Selecting from crystals of two elements by product of resistivity and mean free path

Among 13 crystals of two elements, we look for one with a product of resistivity and mean free path of 8.4 ×10⁻¹⁶ Ω m² within 0.4 ×10⁻¹⁶ Ω m². PBEsol calculations in GPAW handle one candidate after the other. From earlier calculations, the volume per atom of every candidate is known:

```
candidate           volume per atom (Å³)
TiMo2 (I4/mmm)                     15.32
NbAl2 (P6/mmm)                     16.03
ScAu2 (I4/mmm)                     17.94
AlIn (P4/mmm)                      21.01
NiW3 (Cu3Au type)                  14.40
Al3Cu (Cmmm)                       14.79
NbW2 (P-3m1)                       16.16
CdHg2 (P6/mmm)                     22.83
GaNi (CsCl type)                   11.96
Zr2Cd (I4/mmm)                     21.19
ZrS (P4/nmm)                       17.22
AgMo3 (Cu3Au type)                 15.35
ScSb (rock salt)                   24.35
```

Earlier results for crystals of two elements show that those with a larger volume per atom mostly have a larger product of resistivity and mean free path. This guides the choice among the candidates. First, we calculate ScSb and obtain 36.5 ×10⁻¹⁶ Ω m². To bring the value down, the next candidate is GaNi, with a smaller volume per atom of 11.96 Å³. It gives 7.1 ×10⁻¹⁶ Ω m². Since the value is too low, we move to a larger volume per atom and calculate NiW3 (14.40 Å³), which yields 6.3 ×10⁻¹⁶ Ω m². The rule of thumb fails for NiW3, whose result moves away from the target. Other factors besides the volume per atom matter. To raise the value, the next candidate is AgMo3, with a larger volume per atom of 15.35 Å³. It gives 7.4 ×10⁻¹⁶ Ω m². A linear estimate through the last two results gives a volume per atom of about 16.21 Å³ for the target. NbW2, at 16.16 Å³, comes closest among those left and yields 7.9 ×10⁻¹⁶ Ω m². The last two results, joined by a straight line, point to a volume per atom of about 16.97 Å³. Of the candidates left, ZrS lies closest with 17.22 Å³. It gives 8.5 ×10⁻¹⁶ Ω m². This is the crystal the search looks for, so the search stops.